At what pressure does the effective electron mass of AlGa3B2N6 (Cm) come to 0.46 mₑ, give or take 0.01 mₑ? This search answers the question with PBEsol calculations run in VASP. Runs are available at 0, 4, 8 and 12 GPa and at no other settings.

A first calculation at 0 GPa returns 0.38 mₑ. With the starting setting at the edge of what is available and its result below the target, the search can only proceed in one direction. It moves to 8 GPa, where the calculation returns 0.44 mₑ.

Fitting a straight line through the last two runs, we expect the target near 10.7 GPa. The closest setting available is 12 GPa, and there the result is 0.46 mₑ. The result is close enough to the target of 0.46 mₑ, and no further runs are needed.

The following table gathers the runs described above, kept in the order in which they were done.

| pressure (GPa) | electron mass (mₑ) |
|---|---|
| 0 | 0.38 |
| 8 | 0.44 |
| 12 | 0.46 |